Among 13 crystals of two elements, we look for a minimum direct gap of 2.0 eV, allowing a tolerance of 0.1 eV. The minimum direct gap is computed with vdW-DF2 in SIESTA, one candidate at a time. Prior to these calculations, the structures were relaxed with PBEsol. As a guide, the known values of the mean atomic mass are listed below for each candidate.

```
candidate    structure  mean atomic mass (u)
In5Cl9            R-3c                  63.8
GaP        zinc blende                  50.3
InP        zinc blende                  72.9
Si7Ge               Cm                  33.7
SiGe              Imm2                  50.4
TiO2            P6_222                  26.6
In2O3             C2/m                  55.5
SiGe              P3m1                  50.4
SiO2            rutile                  20.0
Sc2O3             R-3c                  27.6
Si7Ge              R3m                  33.7
PbTe         rock salt                 167.4
Sn3N4            Fd-3m                  58.9
```

The choice of the next candidate follows a tendency seen in earlier results for crystals of two elements, where a higher mean atomic mass mostly goes with a smaller minimum direct gap. For SiO2, the first candidate, the minimum direct gap comes out as 5.6 eV. Because this is too high, the search moves to In5Cl9, a crystal with a higher mean atomic mass of 63.8 u. Its result is 2.7 eV. The last two results define a straight line that reaches the target at a mean atomic mass of about 74.4 u. The nearest candidate still available is InP, with 72.9 u, and its result is 0.7 eV. The search ends here without a match for the target of 2.0 eV. The results obtained so far, read alongside the guiding rule, indicate that the wanted crystal should have a mean atomic mass between 63.8 u and 72.9 u. No candidate that remains untried has a mean atomic mass in this interval. Of the crystals computed, In5Cl9 came closest, with a value of 2.7 eV.